Finding the biaxial strain in the (001) plane that gives HfTiO4 (P2_1) a chosen band gap

The target is a band gap of 2.535 eV for HfTiO4 (P2_1), within 0.006 eV, and the variable to adjust is the biaxial strain in the (001) plane. Each run was a calculation with PBE in CP2K 2026.2. The crystal structures had already been relaxed with PBEsol before these calculations were done. The calculations were limited to the settings -2.25, -1.5, -0.75 and 0 %. Any answer therefore refers to one of these values rather than to a point in between.

Starting at −1.5 % gives a value of 2.578 eV.

The value is above the target, but with only one result the direction is unclear, so I tried −0.75 % next, which gives 2.538 eV. The result is within the tolerance of the target, so the search finished after two runs.